The goal is to find the pressure that brings the isotopically pure lattice thermal conductivity at 300 K of ScNiSb (half-Heusler) to 20.46 W/(m K), with a tolerance of 0.50 W/(m K). Each run is a PET-OMat-S calculation in UPET. Keep in mind that runs exist for 0, 2.5, 5, 7.5 and 10 GPa only.

We start at 10 GPa and get 21.97 W/(m K).

With 7.5 GPa, the next run gives 19.33 W/(m K). This is the only direction left, because the first run used the last setting at one end of the range and its value was too high.

The search ends without a match. The target of 20.46 W/(m K) lies between the results for 7.5 GPa and 10 GPa, which are neighbours among the available settings, and both miss the tolerance. Of the two, 7.5 GPa comes closest with 19.33 W/(m K). Drawing a straight line between them puts the target at about 8.6 GPa.